**Finding the pressure at which In2AgSn2 (Fmm2) reaches a target lattice parameter a**

We determine at what pressure the lattice parameter a of In2AgSn2 (Fmm2) comes to 3.521 Å within a tolerance of 0.003 Å. The calculations are carried out with PBEsol in VASP. The setup permits computations at 0, 1, 2 and 4 GPa, and no further settings are included in the series.

The first run, at 4 GPa, gives 3.494 Å.

As the current result is too low and pressure usually shortens the lattice parameters, the search continues on the side this indicates, with 1 GPa. That run gives 3.536 Å.

A straight line through the last two runs reaches the target at about 2.1 GPa. The nearest available setting is 2 GPa, and there the calculation gives 3.521 Å.

With this value inside the tolerance, the search is complete after three runs.